Here the biaxial strain in the plane normal to [001] serves as the setting to be tuned. The goal is a pressure of -5.8 GPa for MoSi2 (I4/mmm), within 0.3 GPa, as calculated with r2SCAN in the unnamed plane-wave code. The search is restricted to -4.37, -0.19, +0.6, +0.99, +1.43, +1.53, +1.82, +2.12 and +3.58 %, since runs are possible at these settings alone.

Starting at +0.99 %, the calculation returns -3.2 GPa. The last result was too high. The correction follows from the fact that stretching a crystal lowers the pressure in it. The next run was made at +2.12 %. This gave -6.5 GPa.

A straight line through the last two runs reaches the target at about +1.88 %. The nearest available setting is +1.82 %, which gives -5.6 GPa. The target was -5.8 GPa, and this result lies within the tolerance. The search therefore ends.

All runs are collected in the following table. They appear in the order in which they were carried out.

| strain (%) | pressure (GPa) |
|---|---|
| 0.99 | -3.2 |
| 2.12 | -6.5 |
| 1.82 | -5.6 |